Calculations with optB88-vdW in SIESTA are used, one candidate at a time, to find which of 14 crystals that contain oxygen has a net spin moment per atom of 0.249 μB to within 0.040 μB.

Listed in the following table is the volume per atom of each candidate, as obtained in earlier calculations.

| candidate | volume per atom (Å³) |
|---|---|
| TiNbV2O8 (Immm) | 10.72 |
| Hf2TiNbO8 (Cmm2) | 12.04 |
| V2AgSbO6 (R3) | 12.93 |
| CaRu2PbO6 (I-42m) | 12.19 |
| Ba3VRhO7 (I4mm) | 14.45 |
| FeClO (Pmmn) | 16.27 |
| FeCoO4 (P2/m) | 9.93 |
| Ni2SCl2O (Pmm2) | 16.44 |
| Mn3SnO (P-4m2) | 14.50 |
| FeO (P4_2/mmc) | 10.14 |
| Sr3ZrTiRuO9 (P3m1) | 12.93 |
| Sr3Ti2RuO9 (P-3m1) | 12.20 |
| CoH2O2 (P-3m1) | 7.75 |
| Cr3Fe2O8 (R3m) | 10.68 |

Among crystals that contain oxygen, a larger volume per atom has mostly gone with a smaller net spin moment per atom in earlier results, and the choice of candidates follows this.

The first candidate is V2AgSbO6, with a net spin moment per atom of 0.200 μB. Next comes Sr3Ti2RuO9, chosen for its smaller volume per atom of 12.20 Å³ because the last result was too low, and it yields 0.133 μB. Contrary to expectation, the value for Sr3Ti2RuO9 moves away from the target. Clearly volume per atom is not the only factor, and the search continues. Since the value is too low, a crystal with a smaller volume per atom is chosen next. This is Hf2TiNbO8, with 12.04 Å³, and it gives 0.083 μB. Against the rule of thumb, Hf2TiNbO8 lands further from the target, which shows that volume per atom alone does not decide the outcome. The search goes on. With the value too low, TiNbV2O8 follows, having a smaller volume per atom of 10.72 Å³. It gives 0.250 μB. With this result inside the tolerance, the search among crystals ends after four runs.